I looked for the share of Ga replaced by Al at which GaIn3TeSe3 (P3m1) has a band gap of 0.557 eV, within 0.009 eV. The runs used PBE+D3(BJ) in Quantum ESPRESSO 7.5. Keep in mind that the settings are limited to 0, 33.3, 66.7 and 100 %.

First I tried 66.7 %. The result was 0.501 eV.

That is too low. One run doesn't tell which way to go, so I ran a second one at 33.3 %. It gave 0.439 eV.

A straight line through the two latest results hits the target near 97 %. The nearest setting is 100 %, and there the result was 0.563 eV.

This lies within the tolerance of the target. The search took three runs.